A crystal with a chosen transverse speed of sound, picked from crystals that contain cobalt

Search over 10 crystals that contain cobalt for a transverse speed of sound of 2.79 km/s, within 0.04 km/s. Method: SevenNet-0. Program: SevenNet 0.13.0. One candidate per run. The mean atomic mass is known for all candidates and is given here.

```
candidate            mean atomic mass (u)
MnCo2Pd5 (Cmmm)                     88.11
SrCaCo2O4 (I4/mmm)                  38.70
CoNiPd (P3m1)                       74.68
MnZnCo2F8 (Pm)                      32.51
MnFe3Co2 (P-3m1)                    56.72
Al2CoPt (P4/mmm)                    76.99
Co2P (antifluorite)                 49.61
Al5Co3Ru2 (P-6m2)                   51.38
Co2Rh3Ru7 (P-62m)                   94.51
Al3CoNiPt (P4mm)                    65.61
```

For crystals that contain cobalt, earlier results indicate that the transverse speed of sound is mostly lower where the mean atomic mass is higher. The search uses this to decide which candidate to try.

The first candidate is MnCo2Pd5. Its transverse speed of sound is 1.89 km/s. Too low, so the search moves to a lower mean atomic mass. SrCaCo2O4 has 38.70 u and gives 2.82 km/s. This is the crystal searched for. The search ends.